The task here is to find, among 11 crystals that contain barium, a crystal whose formation energy is -1.6329 eV/atom within 0.1000 eV/atom. Each candidate is calculated in turn with MACE-MPA-0 in MACE 0.3.16. The table below lists the volume per atom of each candidate, as known from earlier calculations.

```
candidate              volume per atom (Å³)
Ba2TaAlO6 (P4/mmm)                     13.4
BaAlGaTe4 (I222)                       36.9
BaCoNiAs2 (I-4m2)                      20.2
KBaHfNbO6 (F-43m)                      14.1
BaTiB2O6 (R-3)                         12.4
BaSrBiSb5 (P4/mmm)                     31.1
BaSrHf2S6 (P-6m2)                      25.6
BaRu2O6 (P-31m)                        15.6
BaSrZrGeO6 (F-43m)                     13.3
Ba4MgZr5O15 (Cmmm)                     15.1
Ba3SrZr2Sn2O12 (I4mm)                  14.9
```

For crystals that contain barium, earlier results indicate that the formation energy is mostly higher where the volume per atom is larger. The choice of candidates follows this trend. The first candidate is Ba3SrZr2Sn2O12. Its formation energy is -2.8531 eV/atom. We are below the target, so a crystal with a larger volume per atom comes next. For BaSrHf2S6, with 25.6 Å³, the value is -1.7269 eV/atom. With this value inside the tolerance, the search is complete after two runs, and this crystal is the one sought.